Search among crystals of four elements for a specified minimum direct gap

Which of 10 crystals of four elements has a minimum direct gap of 1.417 eV, within 0.100 eV? The minimum direct gap is calculated with PBEsol in VASP, one candidate at a time. All crystal structures had first been relaxed with PBE before the values were calculated. Each candidate is listed with its mean atomic mass, which is known beforehand.

```
candidate     structure  mean atomic mass (u)
BaZr2PbO6         I-42m                  62.3
ScAl3B2N6          P3m1                  19.3
La2HfPbO6           R-3                  76.0
Tl2BiSbTe4         C2/m                 156.2
Sr2MgWO6          Fm-3m                  47.9
K2Au2GeSe4         Fddd                  95.6
Cs2RbPb3I9        P-3m1                 141.0
Cs2Ge2Br3Cl3      P-4m2                  75.7
Au2BiSbS4            Cc                 106.6
LaLuAl2O6        P4/mmm                  46.4
```

For crystals of four elements, a smaller minimum direct gap has mostly been found together with a higher mean atomic mass in earlier results, and candidates are chosen on this basis.

A first calculation is made for La2HfPbO6, giving 2.681 eV. Since the result is too high, a higher mean atomic mass is required. The candidate Au2BiSbS4 (106.6 u) gives 1.551 eV. As the value lies above the target, Cs2RbPb3I9 is selected, having a higher mean atomic mass of 141.0 u. It gives 1.403 eV. This is the crystal that was sought, and the search ends after three runs.